## Search among crystals that contain indium for a target effective hole mass

An effective hole mass of 2.8 mₑ, within 0.1 mₑ, is the target of this search among 10 crystals that contain indium. For each candidate, the effective hole mass is obtained from a separate r2SCAN calculation in VASP 6.6.1. The crystal structures used here had been relaxed beforehand with LDA. Values of band gap from earlier calculations are given for each candidate in the following table.

```
candidate     structure  band gap (eV)
GaIn2P3              Cc           1.60
In4As3P              Pc           0.54
Al3Ga2In3As8         Pm           1.28
AlIn3O6              R3           2.60
ScGa2InO6         P-6m2           2.56
In3As2P            Imm2           0.63
AlGa4In3As8          Pm           0.85
ScGa2InO6         P-3m1           2.94
AlInO3              R3c           3.28
GaIn2Sb3           Imm2           0.30
```

In earlier results for crystals that contain indium, the effective hole mass is mostly larger when the band gap is larger. The selection of candidates is based on this. The first candidate is In3As2P, for which an effective hole mass of 0.1 mₑ is obtained. The last result falls short of the target. A candidate with a larger band gap is therefore calculated: ScGa2InO6 (P-3m1) (2.94 eV), which yields 2.5 mₑ. From the last two results, a linear estimate points to a band gap of roughly 3.23 eV. Among those left, AlInO3 is closest with 3.28 eV. It returns 2.9 mₑ. This is within the tolerance around the target of 2.8 mₑ, so this crystal is the one sought. The search is ended after three runs.